Which share of Zn replaced by Cd brings the volume per atom of ZnO (zinc blende) to 15.339 Å³, within 0.200 Å³? PBE calculations in SIESTA are made at several settings to find out. Runs are available only at 0, 25, 50, 75 and 100 %.

A first calculation at 25 % yields 13.513 Å³.

The first value falls short of the target. A run at 0 % is needed to show the direction and yields 12.433 Å³.

By a straight line through the two latest values, the target lies at about 67 %. At 75 %, the nearest setting, the result is 15.858 Å³.

With the target between the values at 25 % and 75 %, the run at 50 % comes next and gives 14.610 Å³.

The search ends without a match. The target of 15.339 Å³ lies between the results for 50 % and 75 %, which are adjacent settings. Neither is within the tolerance. The nearer one is 75 %, with 15.858 Å³, and linear interpolation puts the target at about 65 %.